Problem: find a crystal among 12 crystals that contain silicon with a minimum direct gap of 6.17 eV, within 0.09 eV. Method: calculate the minimum direct gap with r2SCAN in GPAW, candidate by candidate.

The table below lists the formation energy of every candidate, taken from earlier calculations.

\begin{tabular}{lrr}
\hline
candidate & structure & formation energy (eV/atom) \\
\hline
SiO2 & I4/mmm & -2.91 \\
SiGeAs2O & P2\_1 & -0.57 \\
SiGe2 & Imma & 0.01 \\
Si3SnC4 & P-43m & 0.03 \\
Hf2SiPbO8 & Pm & -2.70 \\
HfSiSn2O8 & Pmmm & -2.42 \\
CdCu2SiTe4 & I-42m & -0.24 \\
Si5Sn & Imm2 & 0.07 \\
SiPbC2 & P-4m2 & 0.66 \\
Na3SiH7 & P4/mbm & -0.16 \\
SiGeSnS6 & Cc & -0.51 \\
SiC & Imm2 & 0.20 \\
\hline
\end{tabular}

Among crystals that contain silicon, a higher formation energy mostly goes with a smaller minimum direct gap, according to earlier results. We use this to choose the next candidate.

Our first choice is Si5Sn, and its minimum direct gap is 0.78 eV. The result is below the target. We therefore turn to a crystal with a lower formation energy, namely SiO2 (−2.91 eV/atom), and obtain 6.12 eV. Since this result lies within the tolerance, this crystal is the one sought.